**Identification of a crystal with a specified minimum direct gap among crystals of three elements**

From a set of 14 crystals of three elements, a crystal with a minimum direct gap of 1.159 eV, within 0.200 eV, is to be found by successive HSE06+D3(BJ) calculations with VASP. All calculations were carried out on structures previously relaxed with PBEsol. For every candidate, the mean atomic mass is already available and is listed below.

| candidate | mean atomic mass (u) |
|---|---|
| BeSO4 (I-4) | 17.51 |
| LiZnSb (P6_3mc) | 64.69 |
| Cd2SeS (P3m1) | 83.96 |
| KCdSb (P4/nmm) | 91.09 |
| Ga2PN (P-4m2) | 46.11 |
| Ga2AsP (P-4m2) | 61.34 |
| In2AsP (R3m) | 83.88 |
| SrCaH4 (Pmc2_1) | 21.96 |
| AlInAs2 (R3m) | 72.91 |
| SrLi4N2 (I4_1/amd) | 20.48 |
| Zn2SeS (P3m1) | 60.45 |
| AlIn2N3 (P-3m1) | 49.77 |
| GaInO3 (R-3) | 46.51 |
| MgZnO2 (R-3m) | 30.42 |

Candidates are selected on the basis that, for crystals of three elements, earlier results mostly link a higher mean atomic mass with a smaller minimum direct gap.

The first candidate, In2AsP, yields a minimum direct gap of 0.847 eV. As the result is too low, AlInAs2 is calculated next, its mean atomic mass of 72.91 u being lower. It yields 1.358 eV. This crystal is therefore the one sought, and the search was ended after two runs.